# Finding the share of Mo replaced by Ta that gives Mo (bcc) a chosen lattice parameter a

For Mo (bcc) we are looking for the share of Mo replaced by Ta that gives a lattice parameter a of 3.24 Å, with a tolerance of 0.01 Å. The calculations use MACE-MPA-0 in MACE. The list of possible settings is short: 0, 37.5, 50, 75 and 100 %. Nothing outside that list can be run.

The first run is at 37.5 %, and it gives 3.21 Å.
The result is too low, and we need a second point to know which way to move. At 50 % we get 3.23 Å.
This is close enough to 3.24 Å, and we can stop after two runs.